### Locating a target maximum atomic spin moment among crystals of space group P2/m

This search covers 8 crystals of space group P2/m, and the aim is a maximum atomic spin moment of 1.2 μB within 0.1 μB. Candidates are calculated one by one with rVV10 in VASP. For each candidate, the density of states near the Fermi level is already known from earlier calculations:

```
candidate   DOS within 0.2 eV of the Fermi level (states/eV per atom)
VPtTe4                                                           0.62
CrPtS4                                                           0.46
ZrMoSe4                                                          0.62
VSnAs2Cl2                                                        0.56
CrCuBr4                                                          0.47
HfMoTe2Se2                                                       0.60
FePtH4O4                                                         0.28
TiVTe4                                                           0.59
```

Guiding the choice is a trend seen in earlier results for crystals of space group P2/m, where a higher density of states near the Fermi level mostly goes with a smaller maximum atomic spin moment.

Starting with HfMoTe2Se2, the calculation gives 0.5 μB.

This is too low, so a crystal with a lower density of states near the Fermi level is next: VSnAs2Cl2, with 0.56 states/eV per atom. It gives 0.9 μB.

With the result too low, CrCuBr4 is chosen for its lower density of states near the Fermi level of 0.47 states/eV per atom. It yields 3.0 μB.

Based on the results so far and the selection rule, the crystal sought should have a density of states near the Fermi level between 0.47 states/eV per atom and 0.56 states/eV per atom. None of the candidates not yet tried lies there, so the search closes after three runs without a match. The closest computed value belonged to VSnAs2Cl2: 0.9 μB.